For 8 crystals of space group Pm, the question is which one has a minimum direct gap of 2.70 eV, give or take 0.08 eV. The minimum direct gap of each candidate is calculated in turn with PBE0@PBE in GPAW. For the crystal structures, a prior relaxation with LDA was used. Below, each candidate is shown with its mean atomic mass, which is available in advance.

| candidate | mean atomic mass (u) |
|---|---|
| Zn5CdHg2Se8 | 92.0 |
| Al2GaInP4 | 45.3 |
| Zn3BeCd4Te8 | 104.7 |
| Zn5CdHg2S8 | 68.6 |
| Al2InBAs4 | 59.9 |
| YAlGa2N4 | 38.9 |
| Ta3NbO10 | 56.8 |
| Zn5CdHg2Te8 | 116.3 |

Within crystals of space group Pm, earlier results point to a smaller minimum direct gap for those with a higher mean atomic mass, in most cases. This serves as a guide in the search.

A first calculation for Al2GaInP4 yields a minimum direct gap of 2.86 eV.

Since the value is above the target, a candidate with a higher mean atomic mass is chosen: Ta3NbO10, at 56.8 u. Its result is 5.46 eV.

This does not fit the rule of thumb: the result for Ta3NbO10 is further from the target, showing that mean atomic mass alone does not settle it. The search continues. With the result too high, Zn5CdHg2Te8 follows, having a higher mean atomic mass of 116.3 u. It gives 2.17 eV.

A straight line through the last two results puts the target at a mean atomic mass of about 106.7 u. Of the remaining candidates, Zn3BeCd4Te8 comes nearest (104.7 u), and it gives 2.71 eV.

This is the crystal that was looked for, so the search ends here.